Task: find which of 11 crystals of four elements has an effective electron mass of 0.781 mₑ, within 0.030 mₑ. The effective electron mass is calculated for one candidate at a time with GLLB-SC in GPAW. All calculations use structures relaxed earlier with r2SCAN.

The band gap of every candidate is known from earlier calculations and is listed below.

```
candidate     structure  band gap (eV)
HfSi4GeN8            Pm            4.9
Zn4Cd4Te5Se3         Pm            1.2
Ba2SrTi3O9         Cmmm            3.8
ZnCd2Te2Se         Imm2            1.2
Zn2BeHg3S6           Cm            1.4
BeCd5SeS5            Cm            2.4
MgSnPbS3           P3m1            0.6
MgZnCd4Te6           Cm            1.7
Sr2ZrTiO6         Fm-3m            4.8
Mg3CdTeS3          P3m1            2.2
GeSnSeS             R3m            0.6
```

Among crystals of four elements, earlier results show that a larger band gap mostly goes with a larger effective electron mass. This guides the choice of candidates.

First, MgSnPbS3 is calculated. Its effective electron mass is 0.328 mₑ. The result lies below the target, so the search moves to a larger band gap. Ba2SrTi3O9, at 3.8 eV, gives 0.765 mₑ. The target is met by Ba2SrTi3O9 with 0.765 mₑ, after two runs.